The density of crystals of space group P-4m2 that contain oxygen compared with a target value

Which of 8 crystals of space group P-4m2 that contain oxygen has a density of 10.14 g/cm³, within 0.10 g/cm³? The density is calculated for one candidate at a time, with PBEsol in Quantum ESPRESSO 7.5. The candidates are listed below together with their known mean atomic mass.

```
candidate,mean atomic mass (u)
NbGaO4,37.8
NbAlO4,30.6
BiSbO4,65.8
Al2CO,20.5
NbBiO4,61.0
NbInO4,45.3
CdCuO2,52.0
NiAuO2,71.9
```

Earlier results for crystals of space group P-4m2 that contain oxygen show that those with a higher mean atomic mass mostly have a higher density. This was used to guide the choice of candidates.

The search begins with NbInO4, which gives 6.77 g/cm³. Since the value is too low, a candidate with a higher mean atomic mass is chosen. NiAuO2 (71.9 u) gives 10.13 g/cm³. The target of 10.14 g/cm³ is matched within the tolerance by this crystal, and the search was closed after two runs.